Matching a target volume per atom among crystals of space group Cm

Among 15 crystals of space group Cm, one with a volume per atom of 9.4 Å³, within 0.6 Å³, was sought. Candidates were calculated one after another with PBE, using the unnamed code.

For all candidates, the mean atomic mass was known beforehand:

```
candidate,mean atomic mass (u)
C,12
Sc5Al11N16,23
Ge2Sb2Te5,114
RuWO4,58
Ta5W3,182
HfSn3O8,55
GaN,42
SrTiO3,37
Al3TlP4,51
ZnS,49
B3O2,13
NaTa3O3,88
Hf2O3,81
Sn3PbS4,86
Al8N5,22
```

The search was guided by a trend seen earlier for crystals of space group Cm: where the mean atomic mass was higher, the volume per atom was mostly larger as well. The search began with RuWO4, which gave 11.2 Å³. The result was too high, so a crystal with a lower mean atomic mass was taken next: ZnS, whose mean atomic mass is 49 u. It gave 20.2 Å³. The value for ZnS ran against the rule of thumb. The mean atomic mass was therefore not the only factor. Since the value exceeded the target, the next candidate was C, with a lower mean atomic mass of 12 u. Its result was 5.7 Å³. A straight line through the last two results put the target at a mean atomic mass of about 21 u. Of the remaining candidates, Al8N5 came nearest, at 22 u, and it gave 12.9 Å³. Too high. The search moved to a lower mean atomic mass and chose B3O2, at 13 u, which gave 9.8 Å³. The search ended here, since this was the crystal that had been sought.